Screening crystals with the cubic perovskite structure for a target lattice parameter a

The question here is which of 11 crystals with the cubic perovskite structure has a lattice parameter a of 4.804 Å, within 0.090 Å. The lattice parameter a is calculated for one candidate at a time with r2SCAN in VASP. The mean atomic mass of every candidate is already known and is listed in the table below.

```
candidate	mean atomic mass (u)
HfPbS3	96.37
RbWO3	63.46
CsGeI3	117.25
CsPbI3	144.16
SrSiO3	32.74
CsNbS3	64.40
BeHgF3	53.32
KGeI3	98.49
KPbBr3	97.20
KTaS3	63.25
RbGeI3	107.76
```

Since, among crystals with the cubic perovskite structure, the lattice parameter a has mostly been larger where the mean atomic mass is higher, the workflow takes this into account when choosing the next candidate. For CsNbS3, the first crystal calculated, the lattice parameter a is 4.928 Å. This is too high, so the next candidate should have a lower mean atomic mass. The choice is KTaS3, whose mean atomic mass is 63.25 u, and it gives 4.841 Å. Since the result lies within the tolerance around the target of 4.804 Å, this crystal is the one sought, and the search is complete.